Sought: the strain along [1-100] under uniaxial stress at which AlInO3 (R32) has a minimum direct gap of 2.824 eV, within 0.010 eV. Calculations with PBEsol in Quantum ESPRESSO. Of all settings, only -1.5, 0, +1.5 and +3 % can be used for runs.

Run 1 at 0 %: 2.789 eV. Too low, direction unknown from one run. Second run at +3 % gives 2.580 eV. Going the other way, to −1.5 %, gives 2.819 eV. That matches 2.824 eV within tolerance, and the search stops here, after three runs.